# Determination of the biaxial strain in the (001) plane at which ZrTiPb2O6 (Pmm2) attains a specified maximum zone-centre phonon frequency without LO shift

For ZrTiPb2O6 (Pmm2), the biaxial strain in the (001) plane is to be found at which the maximum zone-centre phonon frequency without LO shift equals 733.32 cm⁻¹ within 2.00 cm⁻¹. Runs are made with PBEsol in VASP 6.6.1. The available settings are restricted to -1.5, -0.75, 0, +0.75 and +1.5 %.

A first calculation is made at 0 %, with the result 714.31 cm⁻¹. As the result is too low and a single run does not indicate the direction, a second calculation is performed at −0.75 %, yielding 725.41 cm⁻¹. From a straight line through the two latest points, the target is expected at about −1.28 %. A run at −1.5 %, the nearest possible setting, gives 734.25 cm⁻¹. The target of 733.32 cm⁻¹ is thus reached within the tolerance, and the search ends here.